### GaN (zinc blende): reaching a target density by varying the share of Ga replaced by In

Using UPET with PET-MAD-S 1.6, we search for the share of Ga replaced by In at which the density of GaN (zinc blende) equals 6.77 g/cm³ to within 0.04 g/cm³. We are restricted here to a fixed set of settings, namely 0, 25, 50, 75 and 100 %.

We start with 50 % and obtain 6.60 g/cm³. The value is below the target. With only one run we cannot yet tell the direction, so we try 75 % next, which gives 6.76 g/cm³. This is within the tolerance, so the search ends here.